Screening crystals with the fcc structure by Debye temperature

The target was a Debye temperature of 153.7 K, within 9.0 K, among 13 crystals with the fcc structure. Calculations used SevenNet-0 in SevenNet, one candidate at a time.

The volume per atom of each candidate was known from earlier calculations and is listed below.

| candidate | volume per atom (Å³) |
|---|---|
| Cu | 11.786 |
| Fe | 10.666 |
| Ag | 18.093 |
| Rh | 14.256 |
| Pd | 15.469 |
| Mn | 10.796 |
| Ru | 13.944 |
| Ir | 14.581 |
| Pt | 15.751 |
| Al | 16.458 |
| Ni | 10.761 |
| Co | 10.925 |
| Au | 18.144 |

Earlier results for crystals with the fcc structure showed that those with a larger volume per atom mostly had a lower Debye temperature. This trend guided the choice of candidates.

First, Mn was calculated. Its Debye temperature came out as 351.5 K. The result lay above the target. The next candidate, Pt, had a larger volume per atom (15.751 Å³) and gave 203.7 K. A linear estimate from the last two results placed the target near a volume per atom of 17.427 Å³. The closest candidate left was Ag, at 18.093 Å³, which gave 162.3 K. It matched 153.7 K within the tolerance, which identified it as the crystal looked for. The search took three runs.